### Crystals that contain scandium: screening by formation energy

This section searches 10 crystals that contain scandium for one whose formation energy is -3.5878 eV/atom, within 0.1000 eV/atom. Each candidate is calculated separately with LDA in VASP.

The volume per atom of each candidate, known from earlier calculations, is listed in the following table.

| candidate | structure | volume per atom (Å³) |
|---|---|---|
| ScInN2 | Pna2_1 | 14.4 |
| La2ScAlO6 | C2/m | 11.6 |
| Sc2Si2O7 | C2/m | 11.2 |
| ScAlN2 | R-3m | 9.5 |
| ScNbCo2Sb2 | R3m | 17.1 |
| LuScNb2O8 | I-4m2 | 13.0 |
| ScAlN2 | Imma | 9.6 |
| KScTi2O6 | Pmm2 | 11.9 |
| ScAlO3 | R-3c | 9.2 |
| ScTaSn2O6 | P4/mmm | 12.9 |

The choice was guided by a trend found in earlier results for crystals that contain scandium: where the volume per atom is larger, the formation energy is mostly higher as well.

For the first candidate, ScNbCo2Sb2, the formation energy comes out as -0.7260 eV/atom. To lower the result, a candidate with a smaller volume per atom is selected: Sc2Si2O7 (11.2 Å³), giving -3.5688 eV/atom. As the result lies within the tolerance, the search ended with this crystal.